For Te (Pm-3m), the share of Te replaced by Se is sought at which a volume per atom of 24.9 Å³ is obtained, with a tolerance of 0.5 Å³. All runs were carried out with PBEsol in VASP. Only the settings 0, 25, 62.5, 75 and 100 % could be sampled in the runs.

The search is started at 75 %, which yields 23.9 Å³. A second run is required because the first value lies below the target and a single point does not indicate the direction. At 62.5 %, 25.2 Å³ is obtained.

Since the deviation from 24.9 Å³ is within the tolerance, this setting was accepted and the search was terminated after two runs. Interpolating between the results, a value of exactly 24.9 Å³ corresponds to a setting of approximately 65.4 %.